At which biaxial strain in the (001) plane does the strain normal to the plane of Mg2Zn5CdO8 (Cm) come to −1.3 %, within 0.1 %? We answer this with LDA calculations in SIESTA 5.4.2. The search is limited to the settings -1, -0.5, +0.5 and +1 %.

The search begins at +0.5 %. This gives −0.6 %. The value so far is too high. We know that a crystal that is stretched in a plane usually gets thinner across it. The next setting is therefore +1 %. It gives −1.3 %. This matches the target of −1.3 % within the tolerance. The search ends after two runs.